For GaCuSe2 (I-42d), the onset of strong absorption is to reach 1.75 eV, within 0.01 eV. The biaxial strain in the (110) plane needed for this is found with r2SCAN calculations in VASP 6.6.1. The available runs are limited to -1.6, -0.8, 0, +0.8 and +1.6 %.

The first setting is 0 %. It gives 1.85 eV. The result is too high, but one run cannot show which way to move. A second run at -1.6 % gives 1.93 eV.

A straight line through the last two runs reaches the target at about +2.00 %. The nearest setting available is +1.6 %. It gives 1.75 eV. This meets the target of 1.75 eV within the tolerance. The search is complete.